## Screening films with (10-10) faces for a target surface energy

The question here is which of 11 films with (10-10) faces has a surface energy of 1.43 J/m², to within 0.08 J/m². I calculated the surface energy of the candidates one after another with PET-OMat-S, using UPET 0.3.1. From earlier calculations, I compiled the mean nearest-neighbour distance of all candidates, as listed below.

| candidate | crystal structure | film | mean nearest-neighbour distance (Å) |
|---|---|---|---|
| Hf(10-10) | hcp | 13.7 Å | 3.10 |
| Sr4Se3S(10-10) | R-3m | 5.0 Å | 2.93 |
| MnCo(10-10) | R-3m | 4.9 Å | 2.40 |
| YAlNi(10-10) | P-62m | 12.1 Å | 2.63 |
| ZrHf2CN2(10-10) | P-3m1 | 5.6 Å | 2.08 |
| MnNi(10-10) | R-3m | 6.3 Å | 2.43 |
| FeGe(10-10) | P6/mmm | 11.3 Å | 2.43 |
| NiPdSi(10-10) | P-62m | 10.6 Å | 2.35 |
| K3P(10-10) | P6_3/mmc | 9.9 Å | 3.13 |
| ScHfSi(10-10) | P6_3/mmc | 8.1 Å | 2.79 |
| FePd(10-10) | NiAs type | 4.6 Å | 2.54 |

Within films with (10-10) faces, earlier calculations show that the surface energy mostly moves against the mean nearest-neighbour distance, such that a larger mean nearest-neighbour distance means a lower surface energy. The search followed this trend.

I began with FePd(10-10) and found a surface energy of 1.52 J/m². This is too high, so I turned to a crystal with a larger mean nearest-neighbour distance: YAlNi(10-10), whose mean nearest-neighbour distance is 2.63 Å. It gave 1.39 J/m². The crystal thus meets the criterion, and the search was complete after two runs.